Strain along [001] under uniaxial stress as a handle on the mean nearest-neighbour distance of LaPd2Ge2 (I4/mmm)

The goal is a mean nearest-neighbour distance of 2.7036 Å, within 0.0020 Å, for LaPd2Ge2 (I4/mmm). The setting to adjust is the strain along [001] under uniaxial stress, and each run uses optB88-vdW in CP2K 2026.2. Runs can only be set up at the following settings: -4.5, -3, -1.5 and 0 %.

The search begins at 0 %, which gives 2.7242 Å.

So far the result is too high, and it is known that stretching a crystal usually moves its atoms apart. The search therefore continues with −3 % and obtains 2.6988 Å.

The runs at −3 % and 0 % bracket the target. Between them, at −1.5 %, the result is 2.7109 Å.

In the end, neither −3 % nor −1.5 % gives a result within the tolerance, although 2.7036 Å lies between their results and the two settings are neighbours. The closer one is −3 %, at 2.6988 Å. A straight line through both results hits the target near −2.4 %.